### Setting the transverse strain of TiV2W3N6 (Imm2) by adjustment of the strain along [001] under uniaxial stress

We seek the strain along [001] under uniaxial stress at which TiV2W3N6 (Imm2) attains a transverse strain of -0.28 %, within 0.06 %, using PBE calculations in VASP 6.6.1. Calculations are, however, available only at -3, -1.5, +1.5 and +3 %, so the answer must be drawn from these settings alone.

A first calculation at +3 % produces -0.54 %.

+1.5 % is the setting taken next. The reasoning is straightforward: the value is at present too low, and a crystal that is stretched in one direction usually shrinks across it. At +1.5 % the calculation gives -0.28 %. With the target met to within the tolerance, nothing further is required.